Finding the right biaxial strain in the (001) plane for the volume per atom of Pt2Si (I4/mmm)

We looked for the biaxial strain in the (001) plane that brings the volume per atom of Pt2Si (I4/mmm) to 15.18 Å³, with a tolerance of 0.01 Å³, using PBEsol in Quantum ESPRESSO 7.5. Only the settings -1, -0.5, 0, +0.5 and +1 % were possible for the runs.

The run at 0 % comes out at 15.24 Å³. Our current value is too high. From physics we expect that stretching a crystal usually gives it more volume. Following that, we chose −0.5 %, and it gave 15.18 Å³. That is within the tolerance, so the search stops here.